The aim here is to find the strain along [010] under uniaxial stress at which Ge4TeSe2S (Pm) has a band gap of 0.389 eV, within 0.005 eV. The calculations use LDA in GPAW 26.7.0. The crystal structures were relaxed with rev-vdW-DF2 before these calculations. Keep in mind that results exist only at -2.25, -1.5, -0.75 and 0 %.

The search begins at 0 %, with a result of 0.495 eV. An extreme setting was tried first. The value there is too high. Only one direction is left open. Setting −1.5 % is run next. It yields 0.425 eV. The last two points, joined by a straight line, hit the target at about −2.27 %. At −2.25 %, the nearest setting on offer, the result is 0.388 eV. That is within the tolerance, so the search stops here.